I am looking for a crystal among 12 crystals that contain palladium whose Debye temperature is 356.8 K, give or take 10.0 K. Each candidate is calculated separately with PBEsol in the unnamed plane-wave code.

From earlier calculations I already have the volume per atom of every candidate. They are listed here.

```
candidate            volume per atom (Å³)
Pd3PtSi4 (Pm)                       14.63
InAu2Pd (I-4m2)                     17.04
PdPt3Se8 (R-3)                      19.24
PdPtCl4 (Pc)                        24.15
V2Pd (P4/nmm)                       13.51
MnFeNi5Pd (Immm)                    11.36
Hf4PdPt3Ge4 (P-43m)                 18.91
Ni5Cu4Pd3Sn4 (Pmmm)                 13.72
CuAuPd2 (P3m1)                      14.51
Pd4SiGe (P4/mmm)                    15.62
AlPd (R-3m)                         14.48
AuPdSn4 (P4/mmm)                    23.50
```

Earlier results for crystals that contain palladium show that those with a larger volume per atom mostly have a lower Debye temperature. This relation guides the choice among the candidates.

1. The first candidate is CuAuPd2, with a Debye temperature of 276.0 K.
2. Since the result is below the target, I picked a crystal with a smaller volume per atom: MnFeNi5Pd, at 11.36 Å³. It gives 497.1 K.
3. A linear estimate from the last two results points to a volume per atom near 13.36 Å³. The closest remaining crystal is V2Pd, at 13.51 Å³, which gives 353.7 K.

This crystal meets the criterion, so I stopped after three runs.